The question is which of 10 crystals that contain tellurium has an effective hole mass of 0.403 mₑ, within 0.010 mₑ. The effective hole mass is calculated for one candidate at a time with PBEsol+D3(BJ) in SIESTA. Each candidate has a minimum direct gap from earlier calculations. These values are collected in the table.

```
candidate    structure  minimum direct gap (eV)
In4TeSe2S           Pm                     0.36
CdPbTe2           P3m1                     1.45
Mg3Zn3Te5S        P3m1                     1.43
Mg2HgTe2Se       I-4m2                     1.01
Mg4CdTeS4          R3m                     0.74
Zn3Cd3Te5S        P3m1                     0.58
Mg3BeHg3Te7        R3m                     0.56
Zn3TeS2           P3m1                     0.37
KLaTe2            R-3m                     1.86
Zn2HgTe2Se       I-4m2                     0.38
```

For crystals that contain tellurium, the minimum direct gap and the effective hole mass tend to rise together. A larger minimum direct gap usually means a larger effective hole mass. The search uses this pattern.

Candidate one is Mg3BeHg3Te7. The calculated value is 0.190 mₑ. This is below the target. The next candidate should have a larger minimum direct gap. The choice is CdPbTe2 (1.45 eV), which gives 0.408 mₑ. This result meets the target of 0.403 mₑ. The search ends with this crystal.